At what biaxial strain in the (001) plane does W3MoO12 (P4) reach a volume per atom of 13.41 Å³, within 0.02 Å³? I addressed this with a series of PET-OMAD-S calculations in UPET. Calculations can be carried out only at the following settings: -1.5, -1, -0.5 and 0 %.

I started the search at 0 %, which gave 13.63 Å³.

The value obtained so far was too high. Since stretching a crystal usually gives it more volume, I chose −1 % as the next setting, which gave 13.42 Å³. With this value inside the tolerance, I stopped the search after two runs in total.